### Searching among films with (101) faces for a given ionisation energy

Our task is to find, among 9 films with (101) faces, a crystal whose ionisation energy is 7.43 eV, within 0.07 eV. Each candidate is calculated in turn with PBEsol, using the unnamed plane-wave code.

Earlier calculations have already provided the mean nearest-neighbour distance for all candidates. They are collected in the following table.

| candidate | crystal structure | film | mean nearest-neighbour distance (Å) |
|---|---|---|---|
| Zr5Se2O8(101) | – | 15 Å, Se at the surface | 2.1829 |
| Zr5S2O8(101) | – | 15 Å, S at the surface | 2.1635 |
| TiO2(101) | I4_1/amd | 14.0 Å | 1.8688 |
| Ba3Sc2O6(101) | I4/mmm | 12.1 Å | 2.1800 |
| ZrSO(101) | P4/nmm | 9.3 Å | 2.2616 |
| ZrO2(101) | P4_2/nmc | 8.8 Å | 2.0696 |
| LaNbO4(101) | I4_1/a | 14.6 Å | 1.9512 |
| TeO2(101) | P4_12_12 | 8.1 Å | 1.9065 |
| Ge3S2O4(101) | – | 7 Å, S at the surface | 1.9476 |

Earlier results for films with (101) faces show that those with a larger mean nearest-neighbour distance mostly have a lower ionisation energy. We use this to guide the choice.

1. Our first candidate, ZrSO(101), has an ionisation energy of 5.30 eV.
2. This is too low, so we turn to a crystal with a smaller mean nearest-neighbour distance: LaNbO4(101), whose mean nearest-neighbour distance is 1.9512 Å. It gives 5.32 eV.
3. Too low, then, and so the next candidate should have a smaller mean nearest-neighbour distance. We take TiO2(101) (1.8688 Å) and find 7.46 eV.

This value is within the tolerance, so this crystal is the one we wanted.